The search runs over 12 films that contain vanadium. The target surface energy is 2.512 J/m², within 0.080 J/m². One candidate at a time gets a PBEsol calculation in Quantum ESPRESSO 7.5.

From earlier calculations, we already know the mean nearest-neighbour distance of each candidate. Here they are.

| candidate | crystal structure | film | mean nearest-neighbour distance (Å) |
|---|---|---|---|
| HfV3(010) | Cmmm | 9.2 Å | 2.5460 |
| V2SiS2N2(11-20) | P-6m2 | 6.0 Å | 1.9478 |
| MgV2O6(110) | C2/m | 9.8 Å | 1.7196 |
| V2CdO6(010) | C2/m | 7.1 Å | 1.7586 |
| Ta4V(010) | Fmmm | 6.9 Å | 2.7087 |
| VRuO4(100) | Cmmm | 13.0 Å | 1.8834 |
| V2FeRu(110) | P4/mmm | 6.2 Å | 2.4333 |
| TaVO5(010) | P2_1/m | 5.6 Å | 1.7736 |
| V2AsC(11-20) | P6_3/mmc | 4.6 Å | 2.0955 |
| Nb4V2C3N3(100) | C2/m | 13.7 Å | 2.0594 |
| TiVS2(010) | Pmc2_1 | 5.8 Å | 2.2976 |
| V2O3(0001) | R-3c | 4.7 Å | 1.8158 |

We can lean on earlier results for films that contain vanadium. In those, the surface energy is mostly higher where the mean nearest-neighbour distance is larger. So we pick candidates with that in mind.

We calculate MgV2O6(110) first and get 0.580 J/m².

That is too low. So we want a crystal whose mean nearest-neighbour distance is larger. We take HfV3(010), with a mean nearest-neighbour distance of 2.5460 Å. It gives 1.880 J/m².

Too low. We move to Ta4V(010), whose mean nearest-neighbour distance is larger at 2.7087 Å. That gives 2.562 J/m².

This meets 2.512 J/m² within the tolerance. So the search has found its crystal.